The target is a density of 3.79 g/cm³ for Cs2NaInCl6 (Fm-3m), with a tolerance of 0.01 g/cm³. The setting varied is biaxial strain in the (001) plane, and each point is calculated with PET-OMAD-S+D3(BJ) in UPET. The accessible settings are limited to -1.6, -0.8, 0, +0.8 and +1.6 %.

We start at -1.6 % and obtain 3.81 g/cm³. The current value is too high. It is known that stretching a crystal usually lowers its density. Accordingly, 0 % comes next and yields 3.72 g/cm³. Since the target falls between the values at -1.6 % and 0 %, -0.8 % is tried next and gives 3.76 g/cm³. The search ends without a match. The results at -1.6 % and -0.8 %, which are neighbours among the available settings, bracket 3.79 g/cm³, yet both fall outside the tolerance. -1.6 % comes closest, at 3.81 g/cm³. Linear interpolation puts the target near -1.28 %.